### Screening crystals of space group Pmmn for a target Young's modulus

Using PET-OMat-S in UPET 0.3.1, we calculate the Young's modulus of 14 crystals of space group Pmmn one at a time until we find one at 137 GPa, within 10 GPa. Below are the values of formation energy for all candidates, as obtained in earlier calculations.

```
candidate	formation energy (eV/atom)
CoCu2Sn	0.087
NiPdSi2	-0.432
Ni3Pd	0.048
NbVNi4	-0.213
HfNbN2	-1.430
HfVNi4	-0.321
VNi4Mo	-0.164
ZrVN2	-1.351
VNi3	-0.247
SrLaPd4Ge4	-0.778
NiCu2Sn	-0.060
ZrTiC2	-0.828
Ag2PdSn	-0.205
MnFeCoNi	0.044
```

We let earlier results guide the search. For crystals of space group Pmmn, those with a higher formation energy have mostly shown a lower Young's modulus. For the first candidate, Ag2PdSn, the result is 58 GPa. This falls short of the target. A candidate with a lower formation energy is needed, and NiPdSi2, with a formation energy of -0.432 eV/atom, gives 141 GPa. NiPdSi2 meets the target with 141 GPa, after two runs.